We are given 13 crystals of space group P3m1. We look for one whose Debye temperature equals 367.2 K to within 20.0 K. Each candidate is calculated separately with MACE-MPA-0 in MACE. The table below gives the known mean atomic mass of every candidate.

| candidate | mean atomic mass (u) |
|---|---|
| MgZnCd2Se2S2 | 67.07 |
| Mg3Cd3SeS5 | 54.12 |
| Ti3Nb3C2N4 | 41.86 |
| Cd4Te2SeS | 101.98 |
| Mg3ZnO4 | 25.29 |
| YGaN2 | 46.66 |
| In6AsP2N3 | 72.32 |
| ZnCu3S4 | 48.03 |
| Ca8MgCdSe10 | 62.35 |
| InCoNi | 77.48 |
| Al8Sb3As3P2 | 54.24 |
| TaCr4CN4 | 45.70 |
| CuAgSnBi | 124.78 |

Earlier results for crystals of space group P3m1 show a trend. Those with a higher mean atomic mass mostly have a lower Debye temperature. We use this to guide the choice.

First we take TaCr4CN4. Its Debye temperature is 600.1 K. The result exceeds the target. The next candidate should have a higher mean atomic mass. We take In6AsP2N3, whose mean atomic mass is 72.32 u, and obtain 263.5 K. We draw a straight line through the last two results. It reaches the target near a mean atomic mass of 64.12 u. The closest candidate left is Ca8MgCdSe10 (62.35 u), which gives 213.4 K. The result for Ca8MgCdSe10 moved away from the target. This goes against the rule of thumb. Clearly the mean atomic mass is not all that counts. We continue the search. We are below the target. We therefore move to a lower mean atomic mass. The candidate YGaN2 has 46.66 u and gives 355.4 K. The value matches the target within the tolerance. This crystal is the one sought, found after four runs.